Among 14 crystals of space group P3m1 that contain oxygen, we seek one whose elastic constant C44 is 10 GPa within 2 GPa, calculating candidates one by one with MACE-MPA-0 in MACE.

For each candidate, the formation energy is known from earlier calculations and appears in the following table.

```
candidate    formation energy (eV/atom)
Mg4GeSnO8                        -2.320
MgZnO2                           -2.169
GdLuO3                           -3.665
CeYO3                            -3.538
MgZn3O4                          -1.871
CeLuO3                           -3.577
MgZn5O6                          -1.771
SrHfCO                           -1.513
LaErO3                           -3.622
Zn3HgO4                          -1.217
CaZn2CdO4                        -1.751
Mg3Zn3Cd2O8                      -1.883
GdScO3                           -3.546
La2LuScO6                        -3.551
```

Among crystals of space group P3m1 that contain oxygen, a higher formation energy mostly goes with a lower elastic constant C44, according to earlier results. The search uses this trend to pick the next candidate.

Calculation starts with Mg4GeSnO8, whose elastic constant C44 comes out at 38 GPa. A value that is too high calls for a higher formation energy, so SrHfCO, whose formation energy is -1.513 eV/atom, is calculated next, giving 13 GPa. From a linear estimate, the target should correspond to a formation energy of about -1.416 eV/atom. Next is Zn3HgO4, whose formation energy of -1.217 eV/atom is nearest to that, giving 10 GPa. The search therefore ends here, with this crystal as the one sought.